Adjustment of biaxial strain in the (100) plane to reach a target Fermi velocity in ZrHfN2 (P4/mmm)

To establish the biaxial strain in the (100) plane that gives ZrHfN2 (P4/mmm) a Fermi velocity of 10.72 ×10⁵ m/s, within 0.03 ×10⁵ m/s, a series of vdW-DF-C09 calculations is run in SIESTA. The crystal structures had been relaxed with PBEsol beforehand. Calculations are available only at 0, +1, +2 and +3 %.

Initially, a run is made at +2 %. It returns 10.32 ×10⁵ m/s. The value is too low, and one run alone does not indicate the direction of change. A second run at +3 % is therefore made, giving 10.20 ×10⁵ m/s.

The result moved the wrong way. A run at +1 %, on the opposite side, gives 10.49 ×10⁵ m/s. A straight line through the two most recent results suggests the target near -0.6 %. The closest available setting is at 0 %, and there the value is 10.71 ×10⁵ m/s. This lies within the tolerance, and no further runs are required.